**Adjusting the share of Te replaced by Se to reach a target mean nearest-neighbour distance in AgTe3 (Im-3m)**

The question was at which share of Te replaced by Se the mean nearest-neighbour distance of AgTe3 (Im-3m) comes to 2.89 Å, within 0.01 Å. I answered it by calculations with r2SCAN+D4 in VASP. Please keep in mind that the runs are restricted to 0, 33.3, 66.7 and 100 %.

The first run, at 66.7 %, gave 2.85 Å. This value is too low. As one run does not show which way to go, I tried 33.3 % next, which gave 2.89 Å. With this result the target is met within the tolerance, after two runs.